Adjusting share of Cd replaced by Zn to reach a target lattice parameter a for CdAs2 (I4_122)

PBEsol calculations in the unnamed code are used to find the share of Cd replaced by Zn at which CdAs2 (I4_122) has a lattice parameter a of 7.938 Å, to within 0.020 Å. The available settings are 0, 25, 50, 75 and 100 %, and no runs can be made at other values.

Starting at 100 %, the result is 7.564 Å. The first run used a setting at one end of the available range, and its value came out too low. Only settings on one side remain, so the next run uses 50 %. It gives 7.762 Å. On a straight line through the last two runs, the target falls at about 6 %. The run at 0 %, closest to that, gives 7.950 Å. Within tolerance at 0 % (7.950 Å). Total: three runs.